The aim is to find the strain along [1-100] under uniaxial stress at which SnSe2 (CdI2 type) has a mean nearest-neighbour distance of 2.7254 Å, to within 0.0010 Å. The runs use PET-OMat-S+D3(BJ) in UPET 0.3.1. Only the settings -2.25, -1.5, -0.75 and 0 % are available, so the search is limited to these values.

First setting: 0 %. Result: 2.7329 Å. Because stretching a crystal usually moves its atoms apart and the current value is too high, the next setting to try is -0.75 %. This yields 2.7253 Å. The result matches the target within the tolerance, so we stop here.